To find the biaxial strain in the (001) plane at which the strain normal to the plane of Ba2TiSnO6 (Pmm2) comes to −0.81 % (within 0.20 %), I ran PBE calculations in VASP. Settings other than -2, -1, +1 and +2 % could not be run, so only those values are covered.

I began at +2 % and got −1.60 %. The value so far is too low. Since a crystal that is stretched in a plane usually gets thinner across it, the next setting to try is −1 %, which gave 0.92 %. Based on a straight line through the previous two runs, about +1.1 % should do it. Running at +1 %, the nearest option, gives −0.84 %. That is within tolerance of the target, so the search stops here.

All runs in one place, in the order they were done:

| strain (%) | normal strain (%) |
|---|---|
| 2 | −1.60 |
| −1 | 0.92 |
| 1 | −0.84 |